The aim is to find the biaxial strain in the (001) plane for which Ba2HfTiO6 (Amm2) has a volume per atom of 14.60 Å³, with a tolerance of 0.04 Å³. Each run is a calculation with PW91 in SIESTA 5.4.2. Keep in mind that runs exist for -2, -1, 0, +1 and +2 % only.

We start at 0 %, which gives 14.20 Å³. We know that stretching a crystal usually gives it more volume. With the value too low, the next run uses +2 % and gives 14.61 Å³.

This meets the target within the tolerance. In total the search took two runs. Between the runs, the value should pass exactly 14.60 Å³ at about +1.95 %, judging by interpolation.